This section describes a search among 9 crystals of space group P3m1 for a bulk modulus of 69.53 GPa (tolerance 5.00 GPa). Candidates were calculated sequentially with MACE-MPA-0 in MACE 0.3.16. The table below gives the volume per atom of each candidate, taken from earlier calculations.

| candidate | volume per atom (Å³) |
|---|---|
| Nb3CrMoN5 | 10.3 |
| AlGa3SbP3 | 23.1 |
| GaIn2N3 | 14.7 |
| Co3Ag5PdSn3 | 17.0 |
| MgHgTeSe | 32.7 |
| CoNiCu3Pt | 12.5 |
| LuScAl2O6 | 12.1 |
| HfVC | 13.5 |
| MgSnPbTe3 | 31.7 |

Earlier results for crystals of space group P3m1 show that those with a larger volume per atom mostly have a lower bulk modulus, and this trend was used to guide the choice of candidates.

1. The calculation for MgSnPbTe3, the first candidate, gives 40.32 GPa.
2. This is too low, so a crystal with a smaller volume per atom was chosen next: Co3Ag5PdSn3, with a volume per atom of 17.0 Å³. It gives 93.49 GPa.
3. From the last two results, a linear estimate gives a volume per atom of approximately 23.6 Å³. Among the candidates not yet calculated, AlGa3SbP3 (23.1 Å³) is nearest, and its value is 68.44 GPa.

This crystal meets the requirement, and no further candidates were examined.